**Data on Cr3WO8 (Pm): volume per atom versus biaxial strain in the (001) plane**

The search described below seeks the biaxial strain in the (001) plane at which Cr3WO8 (Pm) has a volume per atom of 11.276 Å³, within 0.010 Å³, with every run done with MACE-MPA-0 in MACE 0.3.16. Runs are available at -1.5, -1, -0.5 and 0 % and at no other settings, which means the setting in question can only be one of these.

The initial run is made at 0 % and gives 11.478 Å³.
It is known that stretching a crystal usually gives it more volume. With the current value too high, this pointed the search toward -0.5 %, and the run there gave 11.409 Å³.
From a straight line through the last two runs, the target should be reached at about -1.46 %. The next run is therefore made at -1.5 %, the nearest setting available, and gives 11.271 Å³.
Since the value is within the tolerance, the search ends at this run, having used three runs in total.